# Search among films that contain indium for a target ionisation energy

The ionisation energy was to come to 4.81 eV, within 0.04 eV, for one of 12 films that contain indium. The candidates were calculated singly with PBEsol in GPAW with local orbitals.

The candidates, with their band gap from earlier calculations, were as follows.

```
candidate,crystal structure,film,band gap (eV)
NaInTeSe(100),C2/m,12.0 Å,1.59
AlGaInBiSb4(100),I-4,6.4 Å,0.66
AlInBiP(11-20),R3m,4.3 Å,1.50
CuInS2(110),I-42d,5.8 Å,0.92
GaInBiAs(11-20),R3m,8.8 Å,0.65
In2SbP(11-20),R3m,8.8 Å,1.00
InAlSb2(11-20),P3m1,4.5 Å,1.48
NaInTe2(101),I4/mcm,8.1 Å,1.06
In2BSb3(100),Imm2,4.2 Å,0.92
InN(11-20),wurtzite,7.1 Å,0.60
InAu3O2(0001),R-3m,6.8 Å,0.72
ScInO3(100),C2/m,23.0 Å,2.03
```

The choice was guided by earlier results for films that contain indium, in which a larger band gap mostly went with a higher ionisation energy. First, AlGaInBiSb4(100) was calculated: 4.65 eV. This was too low, so a crystal with a larger band gap came next: InAu3O2(0001), whose band gap was 0.72 eV. It gave 4.81 eV. This was the crystal that was sought, and the search stopped after two runs.